Finding the share of Si replaced by Ge at which WSi2 (I4/mmm) reaches a chosen Young's modulus

In this example we ask at which share of Si replaced by Ge the Young's modulus of WSi2 (I4/mmm) reaches 438 GPa, within 6 GPa. We answer the question with calculations using PBEsol in the unnamed plane-wave code. The available settings are limited to 0, 25, 50, 75 and 100 %, and the answer must be sought among these.

To begin with, we try 50 %, and the result is 411 GPa. The value is below the target, but one run alone does not show which way to move. A second run at 75 % yields 378 GPa. If we draw a straight line through the last two runs, it meets the target at roughly 30 %. We therefore take the nearest available setting, 25 %, and obtain 440 GPa. This lies within the tolerance, and we stop the search at this point.